Finding the pressure that gives CO2 (R-3c) a chosen minimum direct gap

The aim is to find the pressure at which CO2 (R-3c) has a minimum direct gap of 12.178 eV, within 0.010 eV. The runs were made with DSH in the unnamed code. Before these calculations, the structures were relaxed with HSE06+D3. Runs are possible at 0, 1, 2, 3 and 4 GPa, and not at any setting in between.

The first run, at 0 GPa, gives 12.314 eV. The search began at the edge of the available settings, where the result came out too high. This leaves one direction open, and the run with 1 GPa gives 12.173 eV. This is within the tolerance of the target, so the search ends after two runs. An interpolation between the runs places the exact value of 12.178 eV at about 0.96 GPa.